Among 14 indium-doped crystals that contain silicon, a crystal with a change in volume per atom of 1.82 % ± 0.20 % is sought. Candidates are calculated one after another using SevenNet at the SevenNet-0 level.

Earlier calculations provide the distance to the site's neighbours for every candidate, as shown below.

```
candidate   crystal structure                      defect  mean distance to neighbours (Å)
Si5Sn3                    R3m  In-doped, cell of 32 atoms                             2.65
Co2NiSi6                P-3m1  In-doped, cell of 36 atoms                             2.51
Ag2HgSiS4               I-42m  In-doped, cell of 32 atoms                             2.60
Na2CdSiO4              C222_1  In-doped, cell of 32 atoms                             2.06
HfSiC2                    R3m  In-doped, cell of 28 atoms                             2.26
Si3Sn                   P-4m2  In-doped, cell of 32 atoms                             2.58
Si3N4                   I-43d  In-doped, cell of 28 atoms                             2.11
Si2GeN4                    Pm  In-doped, cell of 28 atoms                             2.06
NiSi2                fluorite  In-doped, cell of 24 atoms                             2.48
CoSi                    P2_13  In-doped, cell of 32 atoms                             2.65
Mg2SiGeO6                  R3  In-doped, cell of 40 atoms                             2.14
SiGe5Sn3C9               P31m  In-doped, cell of 36 atoms                             2.18
Si2Sn                   I-4m2  In-doped, cell of 30 atoms                             2.59
Si3GeO8                  Pmmm  In-doped, cell of 48 atoms                             2.08
```

In earlier results for indium-doped crystals that contain silicon, the distance to the site's neighbours and the change in volume per atom mostly move in opposite directions: a larger distance to the site's neighbours goes with a smaller change in volume per atom. This trend is used in selecting the next candidate.

1. A first calculation for In-doped Na2CdSiO4 gave a change in volume per atom of 4.33 %.
2. Since the value was above the target, In-doped HfSiC2 was tried next, with a larger distance to the site's neighbours of 2.26 Å. The result was 3.02 %.
3. A linear estimate from the last two points places the target near a distance to the site's neighbours of 2.44 Å. The closest remaining candidate is In-doped NiSi2, at 2.48 Å, which yielded 2.58 %.
4. As the last result is too high, In-doped Si3Sn, with a larger distance to the site's neighbours (2.58 Å), was calculated next and gave 0.14 %.
5. A straight line through the last two results put the target at a distance to the site's neighbours of about 2.51 Å. Of the remaining candidates, In-doped Co2NiSi6 came nearest (2.51 Å) and gave 1.93 %.

The result lies within the tolerance, and the crystal is taken as the one that was looked for.